This section determines the pressure at which the lattice parameter c of Ba2Bi2O5 (P2_1/c) reaches 6.064 Å, within 0.020 Å, using SevenNet-l3i5 calculations in SevenNet. Calculations are available only at the settings 0, 1.5, 3 and 4.5 GPa.

A first calculation at 0 GPa yields 6.335 Å.

The value obtained so far is too high. Since pressure usually shortens the lattice parameters, the next run uses 1.5 GPa, which gives 6.200 Å.

By a linear estimate through the last two points, the target lies at about 3.0 GPa. The next run therefore uses 3 GPa and gives 6.060 Å.

With the result inside the tolerance, the search is complete after three runs.